Calculations with PBEsol in Elk 10.4.9 are used to find out at which biaxial strain in the (001) plane the minimum direct gap of MgO (rock salt) equals 4.420 eV, to within 0.020 eV. Before these calculations, the structures had been relaxed with a different method, PBE. Calculations are possible at -0.8, 0, +0.8 and +1.6 %. Settings in between these values are not covered.

The search starts at +1.6 %, where the result is 4.185 eV.

Because the first run was made at an extreme setting and came out too low, every remaining choice lies on one side of it. The workflow therefore moves to +0.8 %, and this run returns 4.297 eV.

A straight line through the last two runs reaches the target at about -0.08 %. The nearest available setting is 0 %, which gives 4.407 eV.

This result is within the tolerance, so the search ends here.